Finding the biaxial strain in the (11-20) plane that gives TiSi4C5 (R3m) the wanted mean nearest-neighbour distance

Using MACE with MACE-MPA-0, I searched for the biaxial strain in the (11-20) plane at which the mean nearest-neighbour distance of TiSi4C5 (R3m) comes to 1.925 Å, within 0.001 Å. The settings we could run are -2.4, -1.2, 0, +1.2 and +2.4 %. Nothing in between was computed.

Starting point 0 %, result 1.913 Å. Stretching a crystal usually moves its atoms apart. Given that the value is too low, +1.2 % is the sensible next setting, and it gives 1.921 Å. Right direction, not far enough yet. Going on to +2.4 % gives 1.927 Å. The target of 1.925 Å lies between the results for +1.2 % and +2.4 %, which are neighbouring settings, but neither result is within the tolerance. The closest is +2.4 %, with 1.927 Å. A straight line between the two results reaches the target at about +2.0 %.